The question addressed here is at which biaxial strain in the (001) plane the in-plane stress of Sc2SiGeO7 (Cm) comes to -6.048 GPa within 0.600 GPa. Calculations with PBEsol in VASP provide the answer. Runs can be carried out at -3, -1.5, +1.5 and +3 %, and at no other setting.

Starting at +3 %, the calculation returns 5.570 GPa. The value obtained so far is too high. Since more stretching needs more tensile stress, the next run uses +1.5 %, which gives 2.801 GPa. A linear estimate from the last two results places the target near -3.3 %. The closest setting available, -3 %, yields -6.072 GPa. The target of -6.048 GPa is thereby met within the tolerance, and the search ends after three runs.

The following table gives all runs in the order in which they were carried out.

\begin{tabular}{lr}
\hline
strain (\%) & in-plane stress (GPa) \\
\hline
3 & 5.570 \\
1.5 & 2.801 \\
-3 & -6.072 \\
\hline
\end{tabular}